The question is at which biaxial strain in the (110) plane the mean nearest-neighbour distance of Cu2ZnSnSe4 (I-42m) reaches 2.4558 Å, within 0.0020 Å. It is answered by r2SCAN calculations in the unnamed code. Runs can be performed at the following settings only: -2, -1, 0, +1 and +2 %.

A first run at 0 % gives 2.4383 Å. Because stretching a crystal usually moves its atoms apart, a value that is too low indicates on which side the next setting should lie. The setting +2 % was taken and yielded 2.4570 Å. This result is accepted, as it falls within the tolerance of the target. The search required two runs. About +1.87 % is obtained by interpolation as the setting for exactly 2.4558 Å.